Which of these 11 crystals that contain magnesium reaches a maximum zone-centre phonon frequency without LO shift of 350.79 cm⁻¹? A miss of up to 20.00 cm⁻¹ is allowed. We compute the maximum zone-centre phonon frequency without LO shift of one candidate after another, using MACE-MPA-0 in MACE 0.3.16. We start from known values. Earlier calculations give the volume per atom listed here for each candidate.

```json
[
  {"candidate": "MgTiIn2O6", "structure": "P4/mmm", "volume per atom (Å³)": 12.1},
  {"candidate": "MgZnW2O8", "structure": "P2", "volume per atom (Å³)": 11.6},
  {"candidate": "Mg5Te4S", "structure": "R3m", "volume per atom (Å³)": 32.0},
  {"candidate": "MgGeSn2O6", "structure": "R3", "volume per atom (Å³)": 12.7},
  {"candidate": "MgCdSe2", "structure": "P3m1", "volume per atom (Å³)": 28.7},
  {"candidate": "MgNi", "structure": "CsCl type", "volume per atom (Å³)": 14.2},
  {"candidate": "CaMgZr2P4", "structure": "P4/mmm", "volume per atom (Å³)": 19.7},
  {"candidate": "Mg2AgAu", "structure": "Heusler", "volume per atom (Å³)": 18.1},
  {"candidate": "SrMgTi2O6", "structure": "Fm-3m", "volume per atom (Å³)": 11.8},
  {"candidate": "MgCu2SiSe4", "structure": "P-3m1", "volume per atom (Å³)": 23.8},
  {"candidate": "MgSnPbS3", "structure": "P3m1", "volume per atom (Å³)": 23.4}
]
```

Earlier results for crystals that contain magnesium show a pattern. Those with a larger volume per atom mostly have a lower maximum zone-centre phonon frequency without LO shift. This guides our choice.

Our first choice is MgGeSn2O6. The calculation gives 598.18 cm⁻¹. The result is above the target. We move to CaMgZr2P4, with a larger volume per atom of 19.7 Å³. Its result is 368.59 cm⁻¹. The search ends here. This crystal is the one.